This search concerns WMo (Cmmm) and its maximum zone-centre phonon frequency without LO shift. The target is 154.96 cm⁻¹, with a tolerance of 3.00 cm⁻¹. The setting to vary is the biaxial strain in the (100) plane, and the runs use CHGNet 0.3.0 in the chgnet package. The only settings that can be computed are 0, +0.8, +1.6 and +2.4 %.

A first calculation at +0.8 % yields 146.62 cm⁻¹. This value is too low. One run does not show which way to go. A second run is therefore made at +1.6 %. It gives 142.60 cm⁻¹. The last step went the wrong way. The next run is at 0 %, on the other side. It gives 162.68 cm⁻¹. The search ends without a match. The target 154.96 cm⁻¹ falls between the results of the neighbouring settings 0 % and +0.8 %. Neither lies within the tolerance. The best of the two is 0 %, at 162.68 cm⁻¹. Interpolating linearly, the target would be reached near +0.38 %.